**Finding the pressure at which Al2SbP (R3m) reaches a set maximum zone-centre phonon frequency without LO shift**

Using PBE+D3 in CP2K 2026.2, runs at several settings of pressure are made until the maximum zone-centre phonon frequency without LO shift of Al2SbP (R3m) lies within 0.70 cm⁻¹ of 418.13 cm⁻¹. At settings other than 0, 0.5, 1 and 2 GPa, no runs are possible.

Starting at 0 GPa, the result is 412.37 cm⁻¹. Result of the first run: too low, at an extreme setting. That leaves the settings on one side only. Next: 0.5 GPa, which gives 416.18 cm⁻¹.

The last step went the right way but not far enough, so the next run is at 2 GPa, further on. It gives 427.10 cm⁻¹. The straight line through the last two points meets the target near 0.77 GPa. Next, then, is 1 GPa, with 419.90 cm⁻¹. Conclusion: no setting meets the target. 0.5 GPa and 1 GPa are neighbours, and the target of 418.13 cm⁻¹ falls between their results without either coming within the tolerance. Closest is 1 GPa at 419.90 cm⁻¹, and linear interpolation puts the target near 0.76 GPa.